We want the density of TaNbC2 (C2/m) at 11.36 g/cm³, within 0.01 g/cm³, and need the strain along [001] under uniaxial stress that gets us there. Method: PBEsol, program: GPAW 26.7.0. The available settings are limited to -1.6, -0.8, 0, +0.8 and +1.6 %, and the answer must be sought among these.

The first run, at 0 %, gives 11.28 g/cm³. With the value too low and knowing that stretching a crystal usually lowers its density, we step over to −0.8 %. That run gives 11.32 g/cm³. A straight line through the last two runs hits the target at about −1.60 %. The nearest available setting is −1.6 %, which gives 11.37 g/cm³. That matches 11.36 g/cm³ within the tolerance. Search finished.